The question is at which thickness of a hydrogen-capped film with (11-20) faces the electron affinity of Ge (P6_3/mmc) reaches 3.273 eV, within 0.030 eV. Calculations with PBEsol in GPAW are used to answer it. Runs can be carried out at 4, 6, 8 and 10 Å, and at no other setting.

A first run at 10 Å gives 3.383 eV. The opening run, at an outermost setting, returned a value above the target. All remaining candidates lie on one side of it. The search continues with 6 Å, which gives 3.057 eV. With the target between the values at 6 Å and 10 Å, the search moves to 8 Å. This run gives 3.256 eV. This result is within the tolerance. No further run is needed.